Finding a crystal with the wanted minimum direct gap among crystals of space group Cm that contain sulfur

Which of these 15 crystals of space group Cm that contain sulfur has a minimum direct gap of 2.70 eV, within 0.06 eV? I calculated the minimum direct gap with LDA in SIESTA, one candidate at a time.

The table below gives the formation energy of each candidate, taken from earlier calculations.

| candidate | formation energy (eV/atom) |
|---|---|
| MgZn3Se2S2 | -0.863 |
| Cd4TeS3 | -0.558 |
| Zn4TeSe2S | -0.548 |
| Ga3Se2S | -0.631 |
| MgPb3Se2S2 | -0.826 |
| CaMg2CdS4 | -1.451 |
| In3Se2S | -0.546 |
| Mg4TeSe2S | -1.205 |
| ZnCd3S4 | -0.740 |
| GaInSeS | -0.580 |
| WMo3Se2S6 | -1.042 |
| Mg2Sn2SeS3 | -0.999 |
| ZnPb3Se2S2 | -0.446 |
| CaCu2SnSe3S | -0.643 |
| Al3Se2S | -0.814 |

Earlier results for crystals of space group Cm that contain sulfur show that those with a higher formation energy mostly have a smaller minimum direct gap. I used this to guide the choice. I started with ZnPb3Se2S2, which gives 1.30 eV. That is too low, so next is a crystal with a lower formation energy: WMo3Se2S6, with -1.042 eV/atom. It gives 1.40 eV. To bring the value up I chose CaMg2CdS4, with a lower formation energy (-1.451 eV/atom). It gives 2.66 eV. That is close enough to 2.70 eV, so the search ends with this crystal.